Question: at which biaxial strain in the (0001) plane does the strain normal to the plane of InSe (P-6m2) reach 2.26 %, within 0.20 %? We answer this with PBE+D4 calculations in VASP. Only the settings -3, -1.5, +1.5 and +3 % are available for runs.

Starting point: +3 %. This gives −2.58 %. The search stands at a value that is too low. It is known that a crystal that is stretched in a plane usually gets thinner across it. Following that, the next setting is +1.5 %. It gives −1.26 %. A linear estimate from the last two points puts the target near −2.5 %. We run −3 %, the closest setting. It gives 2.22 %. This matches 2.26 % within the tolerance. No further runs are needed.